There are 10 candidates, all of them crystals of space group I-4m2 that contain oxygen. We want one with a minimum direct gap of 4.3 eV, accurate to 0.1 eV. The calculations use LAK, run in VASP 6.6.1. The geometries used here come from an earlier relaxation with PBEsol.

For all candidates, the mean atomic mass is known in advance. The values are as follows.

| candidate | mean atomic mass (u) |
|---|---|
| Sc3Ti2N3O4 | 28.1 |
| YNbO4 | 41.0 |
| HfSi2GeO8 | 36.3 |
| HfGeO4 | 52.5 |
| VInSi2O8 | 29.2 |
| La3Ti2N3O4 | 51.5 |
| Hf2SiSnO8 | 52.6 |
| HfSiO4 | 45.1 |
| ZrHf2SiO8 | 50.4 |
| HfTiO4 | 48.4 |

Among crystals of space group I-4m2 that contain oxygen, a higher mean atomic mass mostly goes with a larger minimum direct gap. This is known from earlier results. It helps us choose the next candidate.

We start with HfTiO4. The calculation gives 3.2 eV.

The result falls short of the target. The next candidate should have a higher mean atomic mass. We take Hf2SiSnO8, whose mean atomic mass is 52.6 u, and obtain 4.4 eV.

The result agrees with the target 4.3 eV within the tolerance. The search ends with this crystal after two runs.